I searched 14 crystals that contain gallium for a band gap of 0.961 eV, allowing 0.200 eV. The calculations were made with HSE06@PBE in GPAW, one candidate after another. For the structures themselves, I relied on an earlier relaxation with PBE. Each candidate's mean atomic mass, known in advance, is given below:

\begin{tabular}{lrr}
\hline
candidate & structure & mean atomic mass (u) \\
\hline
NaGaSi2O6 & C2/c & 24.5 \\
Zn2Ga2O5 & P6\_3/mmc & 38.9 \\
Al2GaN3 & Pm & 27.6 \\
YGa2InO6 & R3 & 43.9 \\
Al2GaP3O12 & C2 & 22.7 \\
Ga3InO6 & R32 & 42.0 \\
AlGa4P5 & I-4 & 46.1 \\
AlGaSb2N4 & Pm & 49.5 \\
GaAlP2 & Cm & 39.7 \\
Rb6AlGaO6 & Cm & 50.4 \\
Ga3In3WO12 & R3 & 48.9 \\
Al2Ga2P3N & Fmm2 & 37.5 \\
Ga2Tl2Te3Se & Pma2 & 126.2 \\
GaInO3 & R3c & 46.5 \\
\hline
\end{tabular}

In earlier results for crystals that contain gallium, the mean atomic masses and band gaps mostly move in opposite directions, a higher mean atomic mass going with a smaller band gap. I used this when choosing among the candidates. The first calculation, for AlGa4P5, gave 2.363 eV. This value is too high. A higher mean atomic mass was called for, so I chose Rb6AlGaO6, at 50.4 u, which gave 3.984 eV. The value for Rb6AlGaO6 departed from the target rather than approaching it. The mean atomic mass therefore cannot be all that matters, but the search continued. To bring the value down, the next crystal needed a higher mean atomic mass. I took Ga2Tl2Te3Se, with 126.2 u, and the result was 0.928 eV. This is the crystal I was looking for, so the search ends here.